# Finding the biaxial strain in the (0001) plane that gives Bi2Te3 (R-3m) a chosen density

For Bi2Te3 (R-3m), the density should reach 7.96 g/cm³, within 0.01 g/cm³. The task is to find the biaxial strain in the (0001) plane at which this happens. Each run is a PBE+D3(BJ) calculation in VASP 6.6.1. The calculations can only be done at -1.5, -0.75, 0, +0.75 and +1.5 %.

The first run, at 0 %, gives 7.91 g/cm³. So far the result is too low. Since stretching a crystal usually lowers its density, the next setting should be −0.75 %. The run with −0.75 % gives 7.96 g/cm³. This result is within the tolerance of the target. The search ends here.